## A wanted maximum zone-centre phonon frequency without LO shift sought among crystals that contain thallium

Calculations with PBEsol in GPAW are made for one candidate at a time, to find which of 12 crystals that contain thallium has a maximum zone-centre phonon frequency without LO shift of 85 cm⁻¹ within 10 cm⁻¹.

Known values of the mean atomic mass are given for all candidates in the following table.

```
candidate	structure	mean atomic mass (u)
InTlI2	P4/mmm	143.2
CsTiTlH6	P3m1	43.5
CsTiTlBr6	P3m1	96.1
Tl4SnS4	P-43m	118.3
LiTlGe	P6_3mc	94.6
Lu3TlC	Pm-3m	148.3
InTlS2	P6_3/mmc	95.8
LiTlI2	P4/mmm	116.3
KTlI2	P-3m1	124.3
Sc3TlC	Pm-3m	70.3
Zr3Tl	Pm-3n	119.5
Tl3Br2Cl	P-6m2	134.7
```

For crystals that contain thallium, a higher mean atomic mass has mostly been found together with a lower maximum zone-centre phonon frequency without LO shift. The next candidate is chosen on this basis.

The search starts with Tl3Br2Cl, giving 144 cm⁻¹. Since the target has been exceeded, InTlI2 is chosen for its higher mean atomic mass of 143.2 u, and it gives 83 cm⁻¹. The crystal sought is thus found after two runs.